## Control of the volume per atom of Pt2MoSi3 (Pmc2_1) by the strain along [001] under uniaxial stress

The volume per atom of Pt2MoSi3 (Pmc2_1) should reach 14.495 Å³, within 0.005 Å³. The strain along [001] under uniaxial stress needed for this is found from PET-OMAD-S calculations in UPET. Calculations are available only at the following settings: -1.5, -1, -0.5 and 0 %.

The first run, at 0 %, gives 14.528 Å³. It is known that stretching a crystal usually gives it more volume. As the value is too high, the search moves to -0.5 % and obtains 14.493 Å³.

The result meets the target of 14.495 Å³ within the tolerance, so no further run is needed. The search took two runs. By interpolation, the setting for exactly 14.495 Å³ is about -0.471 %.